**Identifying, among crystals that contain aluminium, a crystal of given mean nearest-neighbour distance**

The aim is to identify, among 10 crystals that contain aluminium, a crystal whose mean nearest-neighbour distance is 3.034 Å within 0.030 Å. Candidates are calculated sequentially with SevenNet-0, using SevenNet. The mean atomic mass of each candidate is already known and is listed below.

```
candidate	mean atomic mass (u)
AlGaInSb3 (Pm)	96.1
ZnAlPb (P4mm)	99.9
LaAl2Pb2 (P-3m1)	121.5
Al2SbAs (P3m1)	62.7
LaYAl2O6 (P-3m1)	37.8
LiAlF4 (P-43m)	18.3
Sc2Al2GaN5 (Imm2)	28.4
Mg3AlInO6 (R3m)	28.2
Al5GaP3N3 (Cm)	28.3
Al2In3As5 (Cm)	77.3
```

Among crystals that contain aluminium, a higher mean atomic mass has in earlier results mostly gone with a larger mean nearest-neighbour distance, and the choice is made accordingly. The search begins with LiAlF4, which gives 1.746 Å. This is below the target, so a crystal with a higher mean atomic mass is taken next: LaAl2Pb2, with a mean atomic mass of 121.5 u. It gives 3.022 Å. The result agrees with the target of 3.034 Å within the tolerance, and this crystal is therefore the one that was sought.